This search aimed to find, among 13 crystals of four elements, one whose maximum zone-centre phonon frequency without LO shift came within 20.00 cm⁻¹ of 350.59 cm⁻¹. Each candidate was calculated in turn with PET-OMat-S using UPET 0.3.1.

Earlier calculations had provided the bulk modulus for every candidate. These values are given in the following table.

```
candidate,bulk modulus (GPa)
Ta2WMo3C6 (Cm),302.33
Ta2Nb3V2C7 (R3m),289.34
Ni4CuAgSn2 (R-3m),140.31
Hf3Nb2Mo3N8 (Pm),266.73
In2WMoAs2 (C2/m),97.72
Al4NiCuIr2 (Cmmm),173.20
Hf2Ti2NbN5 (R3m),266.44
TaNbMo2C2 (P3m1),241.34
ScAlCdCu (F-43m),79.89
CsYSn2O6 (P4/mmm),137.35
Al3CoNiCu (P3m1),148.62
Mn6Cd2CN (P4/mmm),89.65
Al4Ni2AgIr (P4/mmm),153.16
```

Previous results for crystals of four elements indicated that the bulk modulus and the maximum zone-centre phonon frequency without LO shift mostly rose together, with a higher bulk modulus usually meaning a higher maximum zone-centre phonon frequency without LO shift. This informed the selection.

The search began with Hf2Ti2NbN5, which gave 546.49 cm⁻¹.

The result was too high. A candidate with a lower bulk modulus was therefore chosen, Al4NiCuIr2 at 173.20 GPa, and it gave 385.02 cm⁻¹.

Based on a linear estimate from the last two results, the target corresponded to a bulk modulus of about 153.32 GPa. Next came Al4Ni2AgIr, the nearest remaining candidate (153.16 GPa), which gave 341.47 cm⁻¹.

This crystal therefore matched the target of 350.59 cm⁻¹, and the search was complete after three runs.